At which volume per atom does the band gap of PbTe (zinc blende) come to 0.66 eV, within 0.04 eV? We answer this with PBE calculations in VASP. Calculations can be run at 24.673, 44.331, 46.291, 49.246, 50.724 and 52.201 Å³ and at no other settings.

At 24.673 Å³, the first run gives 0.00 eV. Since the first run, at an extreme setting, came out too low, settings on only one side are left. Next: 46.291 Å³, giving 0.66 eV. The target, 0.66 eV, is met within tolerance. Search complete.